### Change in volume per atom across indium-doped crystals and the search for a target value

We want to find, among 13 indium-doped crystals, one with a change in volume per atom of 2.27 %, give or take 0.20 %. I calculate the change in volume per atom with PBEsol in Quantum ESPRESSO for one candidate after the other. Here is the distance to the site's neighbours of each candidate, as known from earlier calculations:

```
candidate   crystal structure                      defect  mean distance to neighbours (Å)
SiGe5                    P3m1  In-doped, cell of 24 atoms                             2.57
GeSnO4                   Cmmm  In-doped, cell of 24 atoms                             2.13
BP                zinc blende  In-doped, cell of 54 atoms                             2.31
SnC                    P6_3mc  In-doped, cell of 32 atoms                             2.21
AlRu                CsCl type  In-doped, cell of 32 atoms                             2.64
ZnAu2SnTe4              I-42m  In-doped, cell of 32 atoms                             2.81
CdSnSb2                   R3m  In-doped, cell of 28 atoms                             2.80
CdGeP2                    R3m  In-doped, cell of 28 atoms                             2.59
LaZn                CsCl type  In-doped, cell of 32 atoms                             3.30
CdAs2                  I4_122  In-doped, cell of 24 atoms                             2.75
Si5GeN8                    Pm  In-doped, cell of 28 atoms                             2.00
W2Si3C5                   R3m  In-doped, cell of 40 atoms                             2.12
CrO2                 P4_2/mnm  In-doped, cell of 24 atoms                             2.09
```

The choice was guided by earlier results for indium-doped crystals, where those with a larger distance to the site's neighbours mostly had a smaller change in volume per atom.

First came In-doped GeSnO4. Its change in volume per atom came out at 4.81 %.

Since the result is above the target, I moved to a larger distance to the site's neighbours and took In-doped AlRu (2.64 Å), which gave 1.52 %.

Drawing a straight line through the last two results, the target should lie near a distance to the site's neighbours of 2.52 Å. The closest remaining candidate is In-doped SiGe5 (2.57 Å), which gave 2.44 %.

Since that is close enough to 2.27 %, this crystal is the one the search was meant to find, and the search ends after three runs.